# Tuning the change in volume per atom of BaZrN2 (P4/nmm) through the pressure

I looked for the pressure at which BaZrN2 (P4/nmm) has a change in volume per atom of -10.3 %, within 0.5 %. The runs used PET-OMat-S in UPET. We can only run it at 4, 8, 12 and 16 GPa.

I began with a run at 12 GPa. It came out at -9.4 %. That is too high. One run doesn't tell which way to go, so I ran a second one at 4 GPa. It gave -3.7 %. The result moved the wrong way. So the next run was at 16 GPa, on the other side. It gave -11.7 %. Between 12 GPa and 16 GPa there is no other setting. The target of -10.3 % is between their results, yet neither is within the tolerance. So I stop here. The closest is 12 GPa, at -9.4 %. Interpolating gives about 13.6 GPa.

Below is each run I described, in the same order.

| pressure (GPa) | change in volume (%) |
|---|---|
| 12 | -9.4 |
| 4 | -3.7 |
| 16 | -11.7 |